I want the strain along [111] under uniaxial stress at which Co (fcc) has a density of 8.87 g/cm³, to within 0.01 g/cm³. To find it, I run SevenNet-l3i5 calculations in SevenNet 0.13.0. Runs are only possible at 0, +0.5, +1 and +1.5 %.

My first calculation is at 0 %, and the result is 8.95 g/cm³. With the value too high, I use the fact that stretching a crystal usually lowers its density and pick +0.5 % next. This gives 8.91 g/cm³.

A linear estimate from the last two runs puts the target at about +1.00 %. I use the nearest setting, +1 %, and obtain 8.87 g/cm³. I am now within the tolerance of the target and stop after three runs.

The following table gathers the runs in sequence, from the first to the last.

| strain (%) | density (g/cm³) |
|---|---|
| 0 | 8.95 |
| 0.5 | 8.91 |
| 1 | 8.87 |